Finding the strain along [001] under uniaxial stress at which NbVMoO8 (Cm) has the desired effective electron mass

For NbVMoO8 (Cm), the strain along [001] under uniaxial stress is sought at which the effective electron mass equals 0.99 mₑ to within 0.01 mₑ. The calculations use PBEsol in Quantum ESPRESSO 7.5. Runs can be carried out at the following settings only: -1, 0, +1 and +2 %.

A first run is made at +1 %. It gives 1.08 mₑ.
Since the result lies above the target and the direction is not yet known, a second run is made at 0 %, giving 1.04 mₑ.
Drawing a straight line through the last two results places the target at about -1.2 %. The run is made at -1 %, the nearest setting, and gives 0.99 mₑ.
Since this is within the tolerance, the search is closed, having taken three runs in total.